## Selection from crystals that contain germanium by minimum direct gap

The aim is to find, among 14 crystals that contain germanium, one with a minimum direct gap of 1.290 eV, within 0.100 eV. Candidates are calculated one by one with PBEsol in GPAW. Geometries were taken from a prior relaxation with PBE.

The table below lists the mean atomic mass already known for each candidate.

| candidate | structure | mean atomic mass (u) |
|---|---|---|
| Zn2GeP2Br2 | C2 | 60.7 |
| GeSn2N4 | Pm | 52.3 |
| MgGeO3 | C2/c | 29.0 |
| HfTi2GeO8 | P422 | 39.6 |
| Si2GeC3 | P6_3mc | 27.5 |
| HfSiGe2N4O2 | P1 | 44.0 |
| TiGeO4 | P2_1 | 30.7 |
| HfGeO4 | P-4m2 | 52.5 |
| HfSiGeO6 | P2 | 41.7 |
| Sc2HfGeO7 | Cmc2_1 | 41.2 |
| Zr3Ge3N8 | R3 | 43.1 |
| Sc2TiGeO7 | Cmc2_1 | 29.3 |
| TiGeO4 | Pmmm | 30.7 |
| Ge4Te2SeS | P2/m | 82.1 |

Trend from earlier results, limited to crystals that contain germanium: higher mean atomic mass, mostly smaller minimum direct gap. Candidates are picked accordingly.

1. For Ge4Te2SeS, the first candidate, the minimum direct gap comes out as 0.167 eV.
2. This is too low, so the next candidate has a lower mean atomic mass: Zn2GeP2Br2, with 60.7 u. It gives 0.638 eV.
3. The result falls short of the target. Next is a crystal with a lower mean atomic mass, HfGeO4 (52.5 u), which gives 0.945 eV.
4. The straight line through the last two results reaches the target at a mean atomic mass of about 43.3 u, and Zr3Ge3N8 (43.1 u) is closest among those left. It gives 1.264 eV.

The target value 1.290 eV is met by this crystal, and the search stops.